Using MACE with MACE-MPA-0, we search for the biaxial strain in the (0001) plane at which the density of HfTa2WC4 (R3m) equals 14.46 g/cm³ to within 0.02 g/cm³. Keep in mind that runs are possible at -3, -2, -1 and 0 % and at no other settings.

Our starting point is -3 %. There the result is 14.76 g/cm³. We know that stretching a crystal usually lowers its density. With the current value too high, this points to -1 % as the next setting, and the run there gives 14.45 g/cm³. The result is within the tolerance of the target value, so no further runs are needed. In total the search took two runs. Between the runs, a value of exactly 14.46 g/cm³ would be expected at roughly -1.06 %.